We are looking for a minimum direct gap of 5.35 eV, within 0.20 eV, among 10 crystals of space group C222. The minimum direct gap is calculated for one crystal at a time, with r2SCAN in VASP 6.6.1. Earlier calculations give the mean nearest-neighbour distance for each candidate, as listed here.

| candidate | mean nearest-neighbour distance (Å) |
|---|---|
| Ga4Cu2AsPSe4 | 2.388 |
| Al2GaN3 | 1.900 |
| Zr2HfSnO8 | 2.061 |
| Mg2ZnCd3Te6 | 2.751 |
| ZrHf2SiO8 | 1.911 |
| Zr3HfS8 | 2.530 |
| ZnBe2Cl6 | 2.053 |
| Al6AsP5 | 2.377 |
| Si2GeO6 | 1.623 |
| ZnCd3PbTe4Se | 2.743 |

For crystals of space group C222, earlier results show the mean nearest-neighbour distance and the minimum direct gap mostly moving in opposite directions, so a larger mean nearest-neighbour distance suggests a smaller minimum direct gap. That guides our choice. As a first try we take ZrHf2SiO8. The calculated minimum direct gap is 4.52 eV. Being below the target, the result points to a smaller mean nearest-neighbour distance. For Si2GeO6 (mean nearest-neighbour distance 1.623 Å), the calculation gave 5.42 eV. So this crystal is the one we were looking for.